# A search over share of Nb replaced by Hf for a target density of states near the Fermi level of NbMoN2 (P-6m2)

We determine the share of Nb replaced by Hf for which the density of states near the Fermi level of NbMoN2 (P-6m2) equals 0.27 states/eV per atom within 0.01 states/eV per atom, and we do so by running r2SCAN+SOC calculations in the unnamed plane-wave code. The crystal structures come from an earlier relaxation with PBEsol. Our runs are limited to the settings 0, 33.3, 66.7 and 100 %.

We begin with a run at 100 %, which gives 0.24 states/eV per atom.

I start at one end of the range, and the result falls short. This leaves settings on one side only. With 66.7 %, the value becomes 0.27 states/eV per atom. The search stops here, with two runs in total, because this value matches 0.27 states/eV per atom closely enough.